In this part we want to find the shear strain between [100] and [001] at which the mean nearest-neighbour distance of SnPb4S5 (Immm) reaches 2.8861 Å, within 0.0050 Å. To answer this we ran calculations with PET-OMAD-S in UPET. Only the settings 0, +2.25, +4.5 and +6.75 % were possible for the runs.

At 0 %, the result is 2.9164 Å.

The value from the first run, at the extreme setting, was too high. With only one direction left to go, we moved on to +4.5 %. This run gave 2.8560 Å.

Drawing a straight line through the last two results puts the target near +2.3 %, so we ran the closest available setting, +2.25 %, and got 2.8875 Å.

That is within the tolerance, so the search stops here.

For reference, the following table collects every run described above in the order they were done.

```
strain (%),mean nearest-neighbour distance (Å)
0,2.9164
4.5,2.8560
2.25,2.8875
```